The question addressed here was at which share of As replaced by Sb the density of Al3Ga5As5N3 (P3m1) would equal 5.259 g/cm³ to within 0.020 g/cm³. It was answered with LDA calculations in VASP. The grid of settings comprised 0, 20, 60, 80 and 100 % only.

A first calculation was made at 20 % and gave 5.107 g/cm³. The value was too low. To establish which way to proceed, a second run was carried out at 0 %, with the result 4.999 g/cm³. A straight line through the last two runs reached the target at about 48 %. The nearest available setting was 60 %, which gave 5.272 g/cm³. This lay close enough to the target of 5.259 g/cm³, and the search stopped after three runs.